Which of 13 crystals of two elements has a minimum optical phonon frequency of 636 cm⁻¹, within 2 cm⁻¹? The minimum optical phonon frequency is calculated with GFN1-xTB in tblite, one candidate at a time. Earlier calculations give the volume per atom of each candidate, listed in the table below.

| candidate | structure | volume per atom (Å³) |
|---|---|---|
| GeSn | R-3m | 28.65 |
| SiSn2 | P3m1 | 29.76 |
| Si9Ge5 | Cm | 22.81 |
| Si5Sn | P2/m | 23.35 |
| BN | Fmm2 | 9.28 |
| SiGe11 | P3m1 | 24.13 |
| SiGe7 | P-43m | 24.03 |
| SiGe | Pmna | 23.05 |
| Si7Sn | Pmm2 | 22.95 |
| CuI | wurtzite | 29.72 |
| Ge13Sn | Cm | 24.84 |
| SiGe | NiAs type | 18.63 |
| Si7Sn | I-42m | 22.91 |

Since earlier results for crystals of two elements show the minimum optical phonon frequency mostly falling as the volume per atom rises, we choose candidates with this in mind.

For the first candidate, SiGe (Pmna), we obtain a minimum optical phonon frequency of 65 cm⁻¹. This is too low, so we turn to a crystal with a smaller volume per atom: BN, with 9.28 Å³. It gives 635 cm⁻¹. That matches the target of 636 cm⁻¹, and the search is complete.